**Search over biaxial strain in the (111) plane for a prescribed band gap of Be4Se3S (P-43m)**

The question is at which biaxial strain in the (111) plane the band gap of Be4Se3S (P-43m) equals 2.517 eV, to within 0.010 eV. It is answered by PBE calculations carried out in VASP. Runs are available only at the following settings: -3, -2, -1 and 0 %.

At −3 %, the calculated value is 2.325 eV.

The initial run, at the outermost available setting, gave a value that is too low. One side of the range is left. −2 % is tried next and yields 2.429 eV.

A straight line through the two most recent results crosses the target at approximately −1.2 %. Calculated at −1 %: 2.519 eV.

This meets the target: at −1 % the value is 2.519 eV. The search used three runs.